Search over biaxial strain in its plane for a specified minimum direct gap of ZrSnN2Cl2 (single layer)

Target for this series: a minimum direct gap of 1.537 eV for ZrSnN2Cl2 (single layer), within 0.006 eV, by adjusting the biaxial strain in its plane. Calculations are done with PBEsol in GPAW with local orbitals. Only the settings -2, -1, 0, +1 and +2 % were available for the calculations.

The series began at −2 %, with a result of 1.564 eV. Because the first run was made at the extreme setting and its result was too high, the search can proceed in one direction only. The run at 0 % followed and gave 1.504 eV. According to a linear estimate based on the last two runs, the target lies at about −1.1 %. The nearest possible setting is −1 %, and it gave 1.536 eV. The target is thus met within the tolerance, and the search concludes.

All runs mentioned so far are summarised below, in the order they were made.

```
strain (%),minimum direct gap (eV)
-2,1.564
0,1.504
-1,1.536
```